Wanted is the pressure at which the lattice parameter b of Co3Pd2Si3Ge2 (Cmmm) comes to 25.800 Å, give or take 0.200 Å. The answer comes from calculations with PET-OMat-S in UPET. Results can be obtained at 0, 2, 4 and 8 GPa only.

The search starts at 2 GPa. The result is 26.288 Å. So far the value is too high. It is known that pressure usually shortens the lattice parameters. This points to 8 GPa as the next setting. The result is 23.114 Å. The target is bracketed by the runs at 2 GPa and 8 GPa. A run in between, at 4 GPa, gives 25.663 Å. The result is close enough to the target. No further runs are needed.